Crystals that contain selenium with a prescribed minimum direct gap

The search covers 11 crystals that contain selenium, with a minimum direct gap of 1.463 eV, within 0.040 eV, as the aim. One candidate at a time is calculated with HSE06@PBE in GPAW 26.7.0. The geometries come from an earlier relaxation with PBE+D3(BJ). Each candidate's mean atomic mass, known beforehand, is given below.

| candidate | mean atomic mass (u) |
|---|---|
| Mo4SeS7 (Pm) | 57.3 |
| ZrHfSeS3 (Cm) | 74.1 |
| Zr3SnSe7S (P3m1) | 81.4 |
| PtSn2Se4S2 (Cm) | 90.3 |
| In4Se3S (P-6m2) | 91.0 |
| W4SeS7 (P3m1) | 86.6 |
| W2Te3Se (P3m1) | 138.2 |
| Mo4Se3S5 (Cm) | 65.1 |
| HfSn4Se2S8 (P3m1) | 71.2 |
| Al8Se5S3 (Pm) | 44.2 |
| AlGaIn2Te2Se2 (Pm) | 92.4 |

In crystals that contain selenium, as earlier results show, the minimum direct gap mostly falls as the mean atomic mass rises, being smaller where the mean atomic mass is higher, and the choice follows this.

The calculation for HfSn4Se2S8, taken first, yields 1.913 eV. Since the result is too high, In4Se3S is taken next, with its higher mean atomic mass of 91.0 u. It gives 0.923 eV. A straight line through the two latest results suggests a mean atomic mass near 80.2 u. The remaining crystal closest to it is Zr3SnSe7S (81.4 u), with a result of 1.719 eV. Drawn through the last two results, a straight line meets the target at a mean atomic mass of about 84.5 u. Nearest among those left is W4SeS7, at 86.6 u. It yields 1.902 eV. Contrary to the rule of thumb, W4SeS7 lies further from the target, which shows that the mean atomic mass does not decide alone. The search continues. Since the result lies above the target, the next candidate should have a higher mean atomic mass. The choice is PtSn2Se4S2 (90.3 u), giving 1.476 eV. This crystal matches the target, and the search ends here.